The aim is to find the biaxial strain in the (001) plane at which Ni2Cu3 (C2/m) has a volume per atom of 11.46 Å³, to within 0.02 Å³. Each trial setting is calculated with EAM using LAMMPS 22 Jul 2025. Runs are available at -4.5, -3, -1.5 and 0 % and at no other settings.

Starting at 0 %, we get a result of 11.63 Å³. The value obtained so far is too high. Since stretching a crystal usually gives it more volume, the next run uses -1.5 %, which gives 11.47 Å³. That is within the tolerance, and the search stops here, after two runs in total.